### Picking out one of the crystals that contain lanthanum by its minimum direct gap

Here 14 crystals that contain lanthanum are screened for a minimum direct gap of 1.111 eV, with a tolerance of 0.100 eV, by calculating one candidate after the other with rev-vdW-DF2 in VASP.

The mean atomic mass, known beforehand for all candidates, is given in the table below.

```
candidate                  mean atomic mass (u)
LaAgNCl (R3m)                             74.06
LaScO3 (P-6m2)                            46.37
La2GeBr2 (R-3m)                          102.05
LaScO3 (P2/m)                             46.37
LaNbPb2O6 (Pmm2)                          74.22
La2BeSb2Te (P-6m2)                       109.66
LaTaPb2O6 (Pmm2)                          83.03
LaTeCl (P6_3mc)                          100.65
LaYO3 (P3m1)                              55.16
La2Te2S (R-3m)                           113.02
LaScO3 (Pnma)                             46.37
LaGe2SbTe5 (P3m1)                        115.99
LaScO3 (cubic perovskite)                 46.37
La2GeI2 (R-3m)                           120.85
```

Among crystals that contain lanthanum, earlier results indicate that a higher mean atomic mass usually goes with a smaller minimum direct gap. That trend is used to guide the search.

1. The first candidate is LaScO3 (P-6m2), and its minimum direct gap comes out at 1.905 eV.
2. The result is too high, so a crystal whose mean atomic mass is higher comes next. That is LaAgNCl (74.06 u), which gives 2.265 eV.
3. The result for LaAgNCl moved away from the target, against the rule of thumb, so the mean atomic mass is evidently not all that matters. The search continues regardless. Being too high, this calls for a candidate with a mean atomic mass that is higher. LaTeCl, at 100.65 u, gives 2.293 eV.
4. For LaTeCl the value went the wrong way despite the rule of thumb, which shows that the mean atomic mass alone does not decide the outcome. Even so, the search goes on. As the result lies above the target, the search continues with LaGe2SbTe5, where the mean atomic mass is higher at 115.99 u, and obtains 0.668 eV.
5. A straight line through the last two results puts the target at a mean atomic mass of about 111.81 u. Of the remaining candidates, La2Te2S comes closest at 113.02 u, and it gives 1.044 eV.

This is the crystal we were looking for, so the search stops here.